**Finding the biaxial strain in the (001) plane at which MgCu2SiS4 (I-42m) reaches a set band gap**

Problem: at which biaxial strain in the (001) plane does the band gap of MgCu2SiS4 (I-42m) reach 2.901 eV, within 0.006 eV? Calculations with HSE06 in the unnamed plane-wave code answer this. The crystal structures were relaxed beforehand with another method, r2SCAN. Only the following settings are available: 0, +0.75, +1.5 and +2.25 %.

Starting at +2.25 %, the result is 2.857 eV. Result of the first run: too low, at an extreme setting. That leaves the settings on one side only. Next: +0.75 %, which gives 2.941 eV. A straight line through the last two runs reaches the target at about +1.46 %. The nearest available setting is +1.5 %, which gives 2.901 eV. That result is close enough to the target of 2.901 eV, and the search stops after three runs.